Using PET-OMat-S in UPET 0.3.1, we look for the biaxial strain in the (10-10) plane that brings the density of MoN (NiAs type) to 9.164 g/cm³, within 0.010 g/cm³. We restrict the search to -2.4, -1.6, -0.8 and 0 %, since these are the only settings at which a run is possible.

A first calculation at 0 % gives 9.086 g/cm³.

The value so far is too low. Since stretching a crystal usually lowers its density, we move to -1.6 %, which gives 9.248 g/cm³.

If we draw a straight line through the last two results, it hits the target near -0.77 %. At -0.8 %, the nearest setting, we obtain 9.169 g/cm³.

The result matches 9.164 g/cm³ within the tolerance, which ends the search.